This section describes a search among 11 films that contain palladium for a maximum atomic spin moment of 3.155 μB, within a tolerance of 0.100 μB. Each candidate was calculated in turn with r2SCAN as implemented in the unnamed code. We did not relax the structures again. They had already been relaxed with PBEsol. From earlier calculations, the density of states near the Fermi level of each candidate is known. We list these values here.

| candidate | crystal structure | film | DOS within 0.2 eV of the Fermi level (states/eV per atom) |
|---|---|---|---|
| CoPd(11-20) | WC type | 8.0 Å | 0.8 |
| MnPdGe(10-10) | – | 10 Å, Pd at the surface | 0.3 |
| Fe6PdPt(111) | – | 8 Å, Pd at the surface | 1.1 |
| Co3Ni3Pd2Pt(11-20) | – | 8 Å, Pt at the surface | 0.9 |
| NiCuPd2(110) | – | 8 Å, Cu at the surface | 1.0 |
| InNi6Pd(110) | – | 8 Å, In at the surface | 0.9 |
| Fe3CoNiPd(010) | Amm2 | 3.6 Å | 0.7 |
| Mn2NiPd(110) | – | 8 Å, Mn at the surface | 0.5 |
| Co2Pd4Si3(010) | Amm2 | 20.6 Å | 0.4 |
| MnCrNiPd(110) | – | 8 Å, Cr at the surface | 0.7 |
| Mn2FeCuPd2Si2(110) | – | 8 Å, Cu at the surface | 0.4 |

Earlier results for films that contain palladium show that those with a higher density of states near the Fermi level mostly have a smaller maximum atomic spin moment. We use this to guide the choice of candidates.

A first calculation for NiCuPd2(110) gives 1.000 μB. Too low a value calls for a lower density of states near the Fermi level. The next candidate is Mn2NiPd(110), at 0.5 states/eV per atom, and it gives 3.997 μB. This is too high, so the next candidate should have a higher density of states near the Fermi level. We chose Fe3CoNiPd(010), with a density of states near the Fermi level of 0.7 states/eV per atom, which gives 3.174 μB. This crystal is the one we were looking for, and the search ends here.